### Effect of biaxial strain in the (001) plane on the volume per atom of InP (zinc blende)

This search finds the biaxial strain in the (001) plane that brings the volume per atom of InP (zinc blende) to 24.90 Å³, with a tolerance of 0.05 Å³. All runs were done with LDA in CP2K 2026.2. For this question, the choice is limited to -4.5, -3, -1.5 and 0 %, since those are the only settings at which runs are possible.

Run 1 is at -1.5 % and yields 24.56 Å³.

At this point the result is too low. It is known that stretching a crystal usually gives it more volume. Following that, the next run uses 0 %, and the value there is 24.90 Å³.

That result is close enough to the target, and the search ends.